Using PBE in SIESTA, we search for the pressure at which the lattice parameter c of SrScCu10 (P6/mmm) equals 8.1066 Å, give or take 0.0100 Å. Since calculations could be done at 0, 4, 8 and 16 GPa only, the question must be answered among these values.

A first calculation at 0 GPa yields 8.1714 Å. The value so far is too high. Since pressure usually shortens the lattice parameters, the next setting to try is 8 GPa, which gives 8.0331 Å. A linear estimate based on the last two results gives about 3.7 GPa. The closest setting available is 4 GPa, and there the result is 8.1020 Å. This meets the target: at 4 GPa the result is 8.1020 Å, after three runs in all.